# Steering the density of LuH2 (fluorite) with the biaxial strain in the (110) plane

The density of LuH2 (fluorite) should come to 9.74 g/cm³, within 0.02 g/cm³. The question is which biaxial strain in the (110) plane achieves this, and LDA calculations in VASP 6.6.1 settle it. The calculations could be run only at -0.75, 0, +0.75 and +1.5 %.

A first run at 0 % returns 9.86 g/cm³. The value stands too high at this point. Because stretching a crystal usually lowers its density, the right move is clear. The search goes to +0.75 %. There it finds 9.75 g/cm³. This result is close enough to the target of 9.74 g/cm³. The search is over after two runs.